Using VASP 6.6.1 with PBEsol, we locate the biaxial strain in the (010) plane at which HfZn2SnO6 (P2_1/c) reaches a volume per atom of 10.93 Å³ to within 0.04 Å³. The available settings are limited to -3, -1.5, 0, +1.5 and +3 %.

A first run at 0 % gives a value of 11.11 Å³.

So far the result is too high. From physics, stretching a crystal usually gives it more volume. This points to -3 %, and the run gives 10.70 Å³.

A linear estimate from the last two runs places the target near -1.3 %. We run the closest available setting, -1.5 %, and obtain 10.91 Å³.

This lies within the tolerance of the target, and the search ends here.